## The strain along [100] under uniaxial stress that gives Al2GaAs3 (Imm2) a chosen volume per atom

This search looks for the strain along [100] under uniaxial stress that brings the volume per atom of Al2GaAs3 (Imm2) to 22.379 Å³. A deviation of up to 0.020 Å³ is accepted. All runs use LDA in VASP 6.6.1. Calculations could be carried out at -3.6, -2.4, -1.2 and 0 % and at no other settings.

The first run, at -2.4 %, gives 22.098 Å³. The result so far is too low. It is known that stretching a crystal usually gives it more volume. The next run therefore uses -1.2 %. It gives 22.239 Å³. By a linear estimate, the target lies at roughly 0.0 %. The run is made at 0 %, the nearest available setting. It returns 22.375 Å³. The result falls within the tolerance. In total, the search took three runs.